The mean nearest-neighbour distance of TiSnPb2O6 (Fm-3m) should come to 2.121 Å, within 0.002 Å. I searched for the biaxial strain in the (001) plane that does this, using PET-MAD-S 1.6 in UPET. The calculations can only be done at -2.25, -1.5, -0.75 and 0 %, so those are the values to pick from.

At 0 %, the result was 2.142 Å. The value so far is too high. We know that stretching a crystal usually moves its atoms apart. So I tried −1.5 % next. It gives 2.121 Å. This lies within the tolerance of the target. The search took two runs.